# A search of crystals of space group R-3 that contain oxygen for a chosen band gap

This entry searches 8 crystals of space group R-3 that contain oxygen for one whose band gap is 4.1 eV to within 0.2 eV. Candidates are calculated one after another with AM05, using VASP.

The candidates are listed below together with their known mean atomic mass.

```
candidate  mean atomic mass (u)
Ga2O3                        37
La2MnCoO6                    49
Al2O3                        20
Ba2TaBiO6                    76
Ir3RuO8                      67
CaLa2MnO6                    47
CaSnBi2O6                    67
AlInB2O6                     26
```

For crystals of space group R-3 that contain oxygen, earlier calculations indicate that where the mean atomic mass is higher, the band gap is mostly smaller. This trend steers the search.

1. Starting with La2MnCoO6, the calculation gives 0.0 eV.
2. Since the result lies below the target, the next candidate should have a lower mean atomic mass. The crystal AlInB2O6, with 26 u, gives 4.1 eV.

This result lies within the tolerance, and the crystal is the one sought.